Choosing the pressure that gives CaTe (rock salt) a wanted lattice parameter a

We look for the pressure at which CaTe (rock salt) has a lattice parameter a of 6.1060 Å. A deviation of up to 0.0100 Å is accepted. The calculations use r2SCAN+D3(BJ) in VASP 6.6.1. Calculations are available only at 0, 2, 4, 6 and 8 GPa.

A first calculation at 8 GPa yields 6.0485 Å. The last value was too low. It is known that pressure usually shortens the lattice parameters. We therefore try 6 GPa. With this setting the result is 6.1080 Å. That meets the target of 6.1060 Å. No further runs are needed. Exactly 6.1060 Å would lie at about 6.07 GPa. This follows from interpolating between the runs.